The aim is to find the share of In replaced by Al at which the mean nearest-neighbour distance of GaIn3Te4 (I422) reaches 2.99 Å, to within 0.01 Å. This is determined from calculations with PBEsol in VASP 6.6.1. Calculations are available only at 0, 33.3, 66.7 and 100 %.

The initial calculation, at 33.3 %, returns 2.97 Å.

The value is below the target. One run alone does not indicate the direction, so a second is made at 0 %, giving 2.99 Å. As this is within the tolerance around the target, the search ends.